Which biaxial strain in the (001) plane gives VWC2 (Pmm2) a density of 11.43 g/cm³, within 0.03 g/cm³? We address this with optB88-vdW calculations in CP2K 2026.2. Calculations are available only at -4.5, -3, -1.5 and 0 %.

We start at 0 %. This gives 10.77 g/cm³. The current result is too low. It is known that stretching a crystal usually lowers its density. This points to -1.5 %, which yields 10.98 g/cm³. We draw a straight line through the last two results. It reaches the target at about -4.7 %. At -4.5 %, the nearest option, we obtain 11.45 g/cm³. With this result inside the tolerance, the search stops.